## Which share of Ga replaced by Al gives Ga8As7P (Cm) the wanted lattice parameter c

At which share of Ga replaced by Al does the lattice parameter c of Ga8As7P (Cm) reach 13.8784 Å, within 0.0300 Å? GFN1-xTB calculations in tblite answer this. No setting other than 0, 25, 62.5 and 75 % can be run.

Run one, at 0 %: 14.0986 Å. An extreme setting was tried first and returned a value above the target. The search continues on the one side left, with 25 %, which gives 13.9642 Å. The direction was right, the step too small. At 62.5 %, further along, the value is 13.7997 Å. No setting meets the tolerance. The results for 25 % and 62.5 % bracket the target of 13.8784 Å, but neither lies within tolerance. The closest is 62.5 %, at 13.7997 Å. A straight line between the two results reaches 13.8784 Å at about 45 %.